Which of these 11 crystals that contain germanium has a lattice thermal conductivity at 300 K of 41.5 W/(m K), within 5.0 W/(m K)? To answer that, the candidates were calculated one at a time with PBEsol in Quantum ESPRESSO.

Here is the Debye temperature of each candidate, taken from earlier calculations:

```
candidate	structure	elastic Debye temperature (K)
GeO2	I4_1/amd	612.01
Sr6GeO8	Fm-3m	445.90
LiGeBSe4	I-4	235.68
SiGeO4	Cmmm	902.39
ZrGeC2	P3m1	431.90
GeSiC2	R3m	834.82
ZrPtGe	half-Heusler	311.58
CdGeN2	R-3m	479.68
MgGeN2	I-42d	617.00
ZnGeN2	R-3m	587.25
GeC	R-3m	685.43
```

Earlier results for crystals that contain germanium show that those with a higher Debye temperature mostly have a higher lattice thermal conductivity at 300 K. That gives a sensible way to choose which candidate to try.

For the first run I took GeSiC2, and the result is 181.7 W/(m K). The result is above the target. I therefore moved to a crystal with a lower Debye temperature, namely ZrPtGe (311.58 K), which gives 15.3 W/(m K). From a linear estimate based on the last two results, a Debye temperature of about 393.97 K is needed. Among the remaining crystals ZrGeC2, at 431.90 K, is nearest to that. It gives 44.4 W/(m K). This crystal is the answer, since its result is within the tolerance of the target.